This section seeks the biaxial strain in the (001) plane that brings the mean nearest-neighbour distance of ScAlN2 (P4/nmm) to 1.9980 Å within 0.0010 Å, using a series of r2SCAN calculations in GPAW. The set of settings at which calculations were possible is limited to 0, +0.8, +1.6 and +2.4 %.

The starting point is 0 %, for which the calculation returns 2.0078 Å. A value that is too high at an extreme setting leaves only one direction open. Accordingly, +0.8 % was examined next, and it gave 1.9975 Å. The result is therefore within the tolerance, and the search concludes. Interpolating between the calculated points, a value of exactly 1.9980 Å would correspond to roughly +0.761 %.